Target: an ionisation energy of 2.542 eV for Li2VAlO4 (Pmmn), within 0.010 eV. Setting varied: thickness of a film with (100) faces. Method: PBEsol in the unnamed plane-wave code. Keep in mind that the calculations are available at 4, 6.1, 8.1 and 10.1 Å and at no other settings.

The first run, at 10.1 Å, gives 2.487 eV. Starting from an extreme setting, the first result was too low. Settings on that side are exhausted by definition, so we move inward to 6.1 Å. The result there is 2.595 eV. The target lies between the results at 6.1 Å and 10.1 Å, so the next run is at 8.1 Å, between the two. It gives 2.542 eV. That result is close enough to the target, and the search ends.